## Screening crystals that contain oxygen by transverse speed of sound

The goal here is to find, among 12 crystals that contain oxygen, a crystal with a transverse speed of sound of 3.726 km/s, within 0.100 km/s. Each candidate is calculated separately with MACE-MPA-0 in MACE.

Earlier calculations give the volume per atom for every candidate, as shown in the following table.

| candidate | volume per atom (Å³) |
|---|---|
| LiTa2AgO6 (R3) | 11.914 |
| BaPO3 (P2_1/c) | 18.257 |
| Li3InMo2As2O14 (P-1) | 12.615 |
| Mg3Cu5O8 (Pm) | 11.885 |
| Sc2ZnO4 (spinel) | 12.249 |
| SiGe2SnO8 (P-1) | 9.936 |
| LaNbAlPbO6 (F-43m) | 12.438 |
| BaNb2PbO6 (P4/mmm) | 14.162 |
| InAg7O4 (C2/m) | 19.020 |
| ZnCdSi2O6 (R3) | 10.717 |
| Ta2SbAsO8 (P1) | 13.774 |
| Rb2K2Br2O (I4/mmm) | 34.436 |

Earlier results for crystals that contain oxygen show that those with a larger volume per atom mostly have a lower transverse speed of sound. We use this to guide the choice of the next candidate.

The first candidate is Mg3Cu5O8, with a transverse speed of sound of 2.252 km/s. That is too low. Moving to a smaller volume per atom, we take SiGe2SnO8, whose volume per atom is 9.936 Å³. Its result is 4.691 km/s. The linear estimate from the last two results is a volume per atom of about 10.707 Å³. The closest remaining candidate is ZnCdSi2O6, with 10.717 Å³, and it yields 3.275 km/s. After three runs, the search ends without a match. From the results so far and the rule that guided the search, the crystal we are looking for should have a volume per atom between 9.936 Å³ and 10.717 Å³. However, none of the untried candidates falls in that range. The closest result was that of ZnCdSi2O6, at 3.275 km/s.